Calculations with PET-OMat-S in UPET serve to find the share of Se replaced by S that brings the mean nearest-neighbour distance of MoTeSe (single layer) to 2.6108 Å, to within 0.0040 Å. Calculations are available only at 0, 25, 50, 75 and 100 %, so the answer must be chosen from these settings.

The search begins at 50 % with a value of 2.5458 Å. The value is too low so far, and the direction of change is not yet known, so 75 % is tried next. The result is 2.5377 Å. With the previous step leading away from the target, a run on the opposite side at 0 % gives 2.6135 Å. The result is within the tolerance, which ends the search after three runs. Interpolating between the calculated settings, 2.6108 Å itself corresponds to roughly 2.0 %.